This search looks for the thickness of a film with (11-20) faces that gives CoRh (R-3m) a mean nearest-neighbour distance of 2.5080 Å, within 0.0020 Å. All runs use PET-OMat-S in UPET. The choice is limited to 3.9, 5.2, 6.5 and 7.8 Å. Runs at other settings are not possible.

Run 1, at 7.8 Å: 2.5179 Å.
An extreme setting was used for the first run. The value it gave was too high. The search can only move one way from there. 6.5 Å came next. It gave 2.5092 Å.
This is within the tolerance. The search ends here.